A target band gap for Si2N2O (Cmc2_1): search over the strain along [100] under uniaxial stress

For Si2N2O (Cmc2_1), a band gap of 4.99 eV is wanted, within 0.01 eV. The strain along [100] under uniaxial stress that gives it is found from PBE calculations in VASP. Calculations can be carried out at -1, 0, +1 and +2 %, and at no other settings.

At +1 %, a first value of 4.83 eV is obtained. The value is too low. Which way to go cannot be told from one run. A second run at 0 % gives 4.92 eV. From a linear estimate, the target is expected near -0.8 %. So -1 % is used, as the closest setting. The result is 4.99 eV. This is within the tolerance, and the search ends.